Target: a volume per atom of 12.685 Å³ (tolerance 0.010 Å³) for Sr2HfTiO6 (P4/mmm), to be reached by adjusting the strain along [001] under uniaxial stress. Method PBEsol, code VASP. The available settings are -1.2, 0, +1.2 and +2.4 %, and runs at any other setting are not possible.

Run 1, at 0 %: 12.783 Å³.

The current value is too high. Since stretching a crystal usually gives it more volume, the next run uses −1.2 %, which gives 12.691 Å³.

That meets the target of 12.685 Å³. Search complete.